We seek the biaxial strain in the (001) plane at which Ba3ZrTi2O9 (P4mm) has a minimum direct gap of 2.19 eV. A deviation of 0.01 eV is accepted. The minimum direct gap is calculated with AM05, using SIESTA. Before these calculations, all structures were relaxed with PBEsol. The choice of setting is limited. A run can be made at -3.6, -2.4, -1.2 and 0 % only.

At 0 %, the starting point, the value is 2.04 eV.

The value from the first run is too low. That run used the outermost setting, so nothing lies further in that direction. We therefore turn to −1.2 %, and obtain 2.19 eV.

This is within the tolerance. No further run is needed.